Which of 16 molybdenum vacancies in crystals that contain sulfur has a defect formation energy of 3.75 eV, within 0.10 eV? To answer this, PBE+D3(BJ) calculations are run in VASP on one candidate after another. Earlier calculations provide the outward shift of the neighbours of each candidate, and the table below summarises them.

```
candidate   crystal structure                                                                                          defect  mean outward shift of neighbours (Å)
NbWMo2S8                 P3m1                                                      Mo vacancy (site 2 of 2), cell of 35 atoms                                 0.054
Mo4SeS7                    Pm                                                      Mo vacancy (site 1 of 4), cell of 23 atoms                                -0.024
W2Mo2Se7S                P3m1                                                      Mo vacancy (site 2 of 2), cell of 35 atoms                                -0.043
TiMoS4                  P-6m2                                                                    Mo vacancy, cell of 23 atoms                                 0.036
NbMoSe2S2                P3m1                                                                    Mo vacancy, cell of 23 atoms                                 0.028
Ta2Mo2SeS7               P3m1                                                      Mo vacancy (site 1 of 2), cell of 35 atoms                                 0.028
WMo3S8                  P-6m2                                                      Mo vacancy (site 1 of 2), cell of 47 atoms                                -0.016
NbMoS4                  P-6m2                                                                    Mo vacancy, cell of 23 atoms                                 0.043
TaMo3S8                  Pmm2                                                      Mo vacancy (site 3 of 3), cell of 23 atoms                                 0.044
WMoS4                   P-6m2                                                                    Mo vacancy, cell of 23 atoms                                -0.015
Mo4TeSe3S4               P3m1                                                      Mo vacancy (site 3 of 4), cell of 35 atoms                                 0.020
WMo3Se4S4                P3m1                                                      Mo vacancy (site 1 of 3), cell of 35 atoms                                 0.006
TiMo3S8                 P-6m2                                                      Mo vacancy (site 1 of 2), cell of 35 atoms                                 0.053
NbMo3SeS7                P3m1                                                      Mo vacancy (site 1 of 3), cell of 35 atoms                                -0.029
Mo4TeSe4S3                 Pm                                       Mo vacancy (next to 3 S, 1 Se and 2 Te), cell of 23 atoms                                -0.064
Mo2TeSe2S                P3m1  Mo vacancy (next to 3 Se and 3 Te), +1.6% biaxial strain in the (0001) plane, cell of 23 atoms                                -0.085
```

Earlier results suggest a useful rule for molybdenum vacancies in crystals that contain sulfur: where the outward shift of the neighbours is larger, the defect formation energy is mostly higher as well. The search followed this rule in choosing candidates.

The first calculation is made for the Mo vacancy in Mo4TeSe4S3 and gives 4.57 eV. With the result too high, the Mo vacancy in Mo2TeSe2S is chosen next for its smaller outward shift of the neighbours of -0.085 Å. It gives 3.81 eV. This crystal therefore meets the target of 3.75 eV, and no further candidates need to be examined.